At which pressure does the volume per atom of Cu2WSe2S2 (Fmm2) reach 20.835 Å³, within 0.200 Å³? Calculations with MACE-MPA-0+D3(BJ) in MACE 0.3.16 answer this. Runs could be performed at 0, 2, 4 and 6 GPa and at no other settings.

To begin with, a run at 0 GPa gives 22.078 Å³. Here the value was too high, and pressure lowers the volume per atom. The next setting chosen on that basis was 4 GPa, giving 19.888 Å³.

By a linear estimate from the last two runs, the target lies at about 2.3 GPa. At 2 GPa, the nearest setting available, the value is 20.798 Å³. The result falls within the tolerance, which concluded the search.